The question here is at which biaxial strain in the (100) plane the mean nearest-neighbour distance of Cu2ZnSnSe4 (I-42m) comes within 0.001 Å of 2.444 Å. I answered it with PET-MAD-S 1.6 calculations in UPET 0.3.1. I can only run the calculation at the following settings: 0, +0.5, +1 and +1.5 %.

My first run was at 0 %, and the result is 2.441 Å.
So far the value is too low. Since stretching a crystal usually moves its atoms apart, I moved to +0.5 %, which gives 2.444 Å.
This is within the tolerance, so I ended the search here.